Selection of a crystal with a given Debye temperature from crystals that contain aluminium

Target: Debye temperature of 321.51 K, tolerance 20.00 K. Candidates: 14 crystals that contain aluminium. Method: SevenNet-l3i5+D3(BJ). Program: SevenNet. Calculations are made one candidate at a time. Each candidate is listed with its mean atomic mass, which does not need to be calculated.

| candidate | structure | mean atomic mass (u) |
|---|---|---|
| LuScAl2O6 | P-3m1 | 37.0 |
| RbHf2AlS6 | P4/mmm | 66.2 |
| Sr3TaAl3Si2O14 | P321 | 35.0 |
| AlInPO5 | P1 | 31.6 |
| AlGaIn2O6 | P-3m1 | 42.2 |
| AlGaIn6N8 | Pm | 56.1 |
| AlInCdO4 | R3m | 45.5 |
| RbHf2AlS5O | Amm2 | 64.6 |
| Al4As3P | P3m1 | 45.5 |
| Al5GaIn2Sb4As4 | P1 | 76.3 |
| ScAl2GaN4 | P4mm | 28.1 |
| Zn2AlAgS2O2 | Fmm2 | 45.2 |
| Al2GaB3N6 | Cm | 20.0 |
| AlGa2As3N6 | Cm | 39.6 |

Among crystals that contain aluminium, a higher mean atomic mass has mostly gone with a lower Debye temperature in earlier results. The next candidate is chosen on this basis. The search begins with AlGaIn2O6, which gives 524.84 K. Since the value exceeds the target, the search moves to a higher mean atomic mass. AlGaIn6N8, at 56.1 u, gives 404.40 K. The two most recent results, on a straight line, reach the target at a mean atomic mass of approximately 65.7 u. Calculated next: RbHf2AlS6 (66.2 u), with 306.10 K. The search is complete: the crystal sought has been identified after three runs.